Finding the biaxial strain in the (0001) plane that gives LiAlO2 (R-3m) a target minimum direct gap

At what biaxial strain in the (0001) plane does LiAlO2 (R-3m) reach a minimum direct gap of 10.375 eV, to within 0.030 eV? Calculations with GLLB-SC in GPAW 26.7.0 can settle this. Before these calculations, the structures had been relaxed with a different method, PBEsol. The settings available are -1, -0.5, 0, +0.5 and +1 %. No other values can be run.

A first calculation at +0.5 % comes out at 10.127 eV. Too low, but a single run doesn't show the trend. A second run at −0.5 % gives 10.381 eV. The result is within the tolerance around the target, which ends the search after two runs. For exactly 10.375 eV, interpolation between the runs gives about −0.476 %.